The question: at which pressure does the volume per atom of ZrSnS4 (P2/m) reach 20.785 Å³, within 0.040 Å³? Calculations with LDA in CP2K 2026.2 answer it. Only the settings 0, 0.5, 1, 1.5 and 2 GPa are open to us.

The first run, at 0 GPa, gives 21.244 Å³. So far the value is too high. We know that pressure lowers the volume per atom. The search therefore moves to 0.5 GPa. The result is 20.986 Å³. A linear estimate from the last two runs points to about 0.89 GPa. The closest setting we can use is 1 GPa. The result there is 20.758 Å³. The result is close enough to 20.785 Å³. The search is complete after three runs.